For MnFeCoNi (Pmm2), the task is to find the biaxial strain in the (001) plane at which the in-plane stress comes to -7.3 GPa, give or take 1.0 GPa. The runs were done with PBEsol in VASP. Since the calculations can only be done at -1.6, -0.8, +0.8 and +1.6 %, the question really comes down to which of these settings gets closest.

The first run, at +1.6 %, gives 8.4 GPa. The current result is too high, and more stretching needs more tensile stress. Putting those two together, the next setting to try was +0.8 %. It gave 4.3 GPa.

Drawing a straight line through the last two results puts the target at roughly -1.46 %. The closest setting I could use is -1.6 %, and it gives -9.4 GPa. Now the target is caught between -1.6 % and +0.8 %, so -0.8 % comes next. It gives -4.6 GPa. No setting hits the target. The results for -1.6 % and -0.8 %, which are neighbours in the range, bracket -7.3 GPa, but neither is within the tolerance. The closer of the two is -1.6 %, at -9.4 GPa. A straight line between them reaches -7.3 GPa at about -1.25 %.